### Which of the crystals of space group R-3m has the minimum direct gap we want?

I look among 8 crystals of space group R-3m for one with a minimum direct gap of 2.050 eV, within 0.100 eV. Each candidate is calculated separately with PBE in Elk. All calculations start from structures relaxed with another method, PBE+D3(BJ). The mean atomic mass is known for all candidates. The table below shows it.

```
candidate	mean atomic mass (u)
Bi2Te3	160
Sb2S3	68
Bi2Se3	131
CdCl2	61
CdBr2	91
Bi2S3	103
CdI2	122
In2S3	65
```

For crystals of space group R-3m, a higher mean atomic mass has mostly gone with a smaller minimum direct gap in earlier results, and this guides my choice.

Starting with Bi2Te3, I find 0.261 eV. Too low. The next candidate should have a lower mean atomic mass, so I pick CdI2 (122 u), which gives 2.116 eV. So this crystal is the one I wanted, and I stop here.